### Locating the wanted minimum direct gap among crystals of space group R3m that contain oxygen

Among 12 crystals of space group R3m that contain oxygen, the workflow seeks one with a minimum direct gap within 0.050 eV of 2.402 eV, calculating the minimum direct gap with PBEsol in GPAW for one candidate at a time. Before these calculations, each structure was relaxed with PBE. Candidates and their known mean atomic mass:

```
candidate     mean atomic mass (u)
Zr3Sn2Pb5O15                 71.48
CaBi2O4                      74.58
PbTiO3                       60.61
HfSi2GeO8                    36.27
AlInO3                       37.96
Zr3Ti2Pb5O15                 65.82
BaTiO3                       46.64
TiSnPb2O6                    67.70
SrZrHfSnO6                   57.20
LuAlO3                       49.99
BaZrHfSnO6                   62.17
Si2GeSnO8                    31.29
```

Earlier results for crystals of space group R3m that contain oxygen indicate that those with a higher mean atomic mass mostly have a smaller minimum direct gap, and the search uses this.

1. CaBi2O4 comes first and gives 2.085 eV.
2. Next, with a lower mean atomic mass: Zr3Ti2Pb5O15 (65.82 u), giving 2.618 eV.
3. From a straight line through the last two runs, the target lies near a mean atomic mass of 69.37 u. TiSnPb2O6 (67.70 u) is nearest among the rest and gives 2.414 eV.

The crystal therefore meets the target 2.402 eV, which completes the search.